Let us find the biaxial strain in the (010) plane at which Mn3FeP4 (Pm) reaches a mean nearest-neighbour distance of 2.2452 Å, to within 0.0010 Å. We try settings one at a time, calculating each with MACE 0.3.16 at the MACE-MPA-0 level. The available settings are limited to -0.75, 0, +0.75 and +1.5 %.

As a starting point we take 0 %, which gives 2.2266 Å. With the result too low, we use a piece of physics: stretching a crystal usually moves its atoms apart. That puts the next setting at +0.75 %, and the calculation gives 2.2353 Å. From the last two results, a straight line suggests about +1.60 %. So we try +1.5 %, the nearest available setting. The result is 2.2452 Å. The result falls within the tolerance, so the search is finished after three runs.